### Selecting from crystals that contain sulfur by minimum direct gap

This search goes through 14 crystals that contain sulfur to find one with a minimum direct gap of 4.81 eV within 0.07 eV. The calculations use PBE0@PBE in GPAW, one crystal at a time. These calculations start from structures that had previously been relaxed with PBE.

The following table lists the candidates together with their known mean atomic mass.

```
candidate   structure  mean atomic mass (u)
LiTaS3            R3c                  56.8
K2Al2SO3         R-3m                  26.5
Cd2PbSe2S       P-3m1                 103.7
ZnS          wurtzite                  48.7
ZnCd3Se3S          Pm                  83.9
AgPS3            C2/m                  47.0
AlAgSeS            Cc                  61.5
ZnCd2Se2S        Imm2                  80.0
Ag2S            Pn-3m                  82.6
Ga2TeS2        I4_1md                  66.2
MgPb4Se2S3         Cm                 110.7
GaHgS2Cl         P2/m                  74.0
In2SeS         Pmn2_1                  85.2
Nb2Pd3S8         Pbam                  58.6
```

Among crystals that contain sulfur, a higher mean atomic mass has mostly gone together with a smaller minimum direct gap in earlier results. The search uses this as a guide.

Starting with Nb2Pd3S8, we obtain a minimum direct gap of 2.19 eV. That is below the target, so we choose K2Al2SO3, whose mean atomic mass of 26.5 u is lower. It gives 4.82 eV. This is the crystal that was looked for, so the search ends here.